Which of 9 crystals of space group C2 has a band gap of 3.640 eV, within 0.200 eV? We calculate the band gap candidate by candidate with PBEsol in CP2K 2026.2.

For each candidate, the mean nearest-neighbour distance is known from earlier calculations. The table lists these values.

| candidate | mean nearest-neighbour distance (Å) |
|---|---|
| GeSnO4 | 1.86 |
| Na2TaNbO6 | 2.04 |
| K2TaNbO6 | 2.09 |
| ZnCu2SiSe2S2 | 2.26 |
| ZnAg2SiSe2S2 | 2.31 |
| ZnAu2SiSe2S2 | 2.30 |
| La3YTa2Nb2O16 | 1.97 |
| V2Si3Ge | 2.49 |
| AlGa2In3Sb6 | 2.73 |

Among crystals of space group C2, a larger mean nearest-neighbour distance has mostly gone together with a smaller band gap in earlier results, and the search makes use of this. We begin with Na2TaNbO6 and find 3.870 eV. To lower the result, we pick K2TaNbO6, whose mean nearest-neighbour distance is larger at 2.09 Å. The calculation gives 3.755 eV. That is within the tolerance, so the search has found its crystal.